The goal is a density of 6.896 g/cm³ for IrMoO5 (Amm2), within 0.020 g/cm³. We vary the biaxial strain in the (001) plane and calculate each setting with PBEsol in VASP. We can run the calculations only at -2.4, -1.6, -0.8 and 0 %.

Our first run uses -2.4 % and returns 7.018 g/cm³. The current value is too high. Physics tells us that stretching a crystal usually lowers its density. On that basis we pick -0.8 % next and get 6.845 g/cm³.

The linear estimate from the last two runs points to about -1.27 %, so we run the nearest setting, -1.6 %, and get 6.931 g/cm³. We find no setting that hits 6.896 g/cm³. The results for -1.6 % and -0.8 % sit on either side of it, both outside the tolerance. Of the two, -1.6 % is closer, with 6.931 g/cm³. A straight line through both results crosses 6.896 g/cm³ near -1.27 %.

For reference, the next table shows each run from this page in the order in which it was made.

| strain (%) | density (g/cm³) |
|---|---|
| -2.4 | 7.018 |
| -0.8 | 6.845 |
| -1.6 | 6.931 |